We are looking among 9 crystals of space group Fm-3m for one with a maximum atomic spin moment of 2.86 μB, give or take 0.10 μB. Candidates are calculated one by one with PBE+U in VASP.

Earlier calculations give the following volume per atom for each candidate.

| candidate | volume per atom (Å³) |
|---|---|
| Gd9In14Co7 | 22.60 |
| Gd6Ag23Ge | 20.77 |
| K2TlFeF6 | 19.16 |
| KTl2FeF6 | 18.35 |
| LiTl2FeF6 | 14.77 |
| Eu6Mg23C | 26.54 |
| Gd6Mg7Cu16 | 18.07 |
| Rb2LiCrF6 | 14.49 |
| NaTl2FeF6 | 16.05 |

Within crystals of space group Fm-3m, the maximum atomic spin moment is mostly larger when the volume per atom is larger, based on earlier results. We lean on that here.

Our first run is on K2TlFeF6, which gives 4.40 μB.

Above target, so on to NaTl2FeF6, where the volume per atom is smaller (16.05 Å³). It gives 4.42 μB.

The result for NaTl2FeF6 goes the opposite way from what the rule of thumb suggests. Clearly more than volume per atom is at play here. We keep going. Since the value is too high, we try Rb2LiCrF6, which has a smaller volume per atom of 14.49 Å³. Result: 2.91 μB.

That matches the target of 2.86 μB, and the search ends with this crystal.